### Data for crystals that contain magnesium: locating a given band gap

The aim is to find which of 13 crystals that contain magnesium has a band gap of 3.4 eV, to within 0.2 eV. The band gap is calculated with r2SCAN in the unnamed code, one candidate at a time. For each candidate, the volume per atom is already known from previous calculations and is tabulated below.

<table>
<tr><th>candidate</th><th>structure</th><th>volume per atom (Å³)</th></tr>
<tr><td>MgO</td><td>Ibam</td><td>11.45</td></tr>
<tr><td>MgO</td><td>P6_3/mmc</td><td>10.99</td></tr>
<tr><td>Mg3MoN4</td><td>Pmn2_1</td><td>12.80</td></tr>
<tr><td>NaMgI3</td><td>cubic perovskite</td><td>38.79</td></tr>
<tr><td>MgO2</td><td>Pa-3</td><td>9.41</td></tr>
<tr><td>Mg2Sn</td><td>antifluorite</td><td>25.76</td></tr>
<tr><td>EuMg2Sb2</td><td>P-3m1</td><td>29.49</td></tr>
<tr><td>MgH</td><td>P6_3/mmc</td><td>12.88</td></tr>
<tr><td>MgS</td><td>NiAs type</td><td>17.69</td></tr>
<tr><td>MgO</td><td>wurtzite</td><td>11.80</td></tr>
<tr><td>Mg3ZnS4</td><td>I-42m</td><td>21.88</td></tr>
<tr><td>MgZnTe2</td><td>P-4m2</td><td>31.15</td></tr>
<tr><td>MgS</td><td>zinc blende</td><td>22.74</td></tr>
</table>

Earlier results for crystals that contain magnesium show that those with a larger volume per atom mostly have a smaller band gap. This trend, which holds for crystals that contain magnesium, guides the choice of candidates.

The first candidate is Mg2Sn, with a band gap of 0.2 eV. The result is below the target, which points to a crystal with a smaller volume per atom. MgO2, whose volume per atom is 9.41 Å³, gives 4.7 eV. Joining the last two results by a straight line gives a volume per atom of about 14.13 Å³ for the target. MgH, with 12.88 Å³, is the closest of those remaining and gives 0.0 eV. A linear estimate from the last two results places the target at a volume per atom of about 10.37 Å³. The nearest remaining candidate is MgO (P6_3/mmc), at 10.99 Å³, which yields 4.1 eV. A straight line through the last two results puts the target at a volume per atom of about 11.31 Å³. Of the candidates left, MgO (Ibam) comes closest (11.45 Å³), and it gives 3.8 eV. This is too high, so the next candidate has a larger volume per atom: Mg3MoN4, with 12.80 Å³. It gives 3.5 eV. This crystal matches the target within the tolerance and is the one sought.